On the biaxial strain in the (100) plane required for a given density in Si5GeN8 (Pm)

This page records a search for the biaxial strain in the (100) plane that brings the density of Si5GeN8 (Pm) to 3.70 g/cm³ (tolerance 0.01 g/cm³), using PET-MAD-S 1.6 as implemented in UPET 0.3.1. Calculations are available only at -3.6, -2.4, -1.2 and 0 %.

At −2.4 %, the initial calculation yields 3.72 g/cm³. So far the value is too high. It is known that stretching a crystal usually lowers its density. The search therefore continues with 0 %, and the result is 3.61 g/cm³. With the target bracketed by −2.4 % and 0 %, a run at −1.2 %, between the two, gives 3.66 g/cm³. The search ends without a setting that satisfies the tolerance. The target, 3.70 g/cm³, falls between the results for the adjacent settings −2.4 % and −1.2 %. Of these, −2.4 % comes closest, giving 3.72 g/cm³. Interpolating linearly, the target would be reached at approximately −2.0 %.